The biaxial strain in the (001) plane is sought at which NaZnAs (P4/nmm) has a minimum optical phonon frequency of 67 cm⁻¹, with a tolerance of 1 cm⁻¹. Calculations with LDA in SIESTA decide the question. Calculations are available only at the following settings: 0, +0.75, +1.5 and +2.25 %.

A first calculation at +0.75 % returns 70 cm⁻¹. Since the result lies above the target and one run fixes no direction, a further run is made at 0 %. It yields 73 cm⁻¹. A straight line through the two most recent runs puts the target at roughly +1.50 %. The next run uses +1.5 %, the closest possible setting, and yields 67 cm⁻¹. The tolerance is met, and no further runs are needed. The search took three runs.